Target: a density of 2.743 g/cm³ for RbH (rock salt), within 0.005 g/cm³. The biaxial strain in the (001) plane is varied in PBEsol runs with Quantum ESPRESSO. We can run at -0.75, 0, +0.75 and +1.5 % only.

At −0.75 %, the first run gives 2.817 g/cm³. The value so far is too high. Since stretching a crystal usually lowers its density, the next run uses 0 %, which gives 2.781 g/cm³. A straight line through the two latest runs hits the target at about +0.79 %. At +0.75 %, the nearest available setting, the result is 2.746 g/cm³. The target, 2.743 g/cm³, is reached within tolerance, so the search ends here after three runs.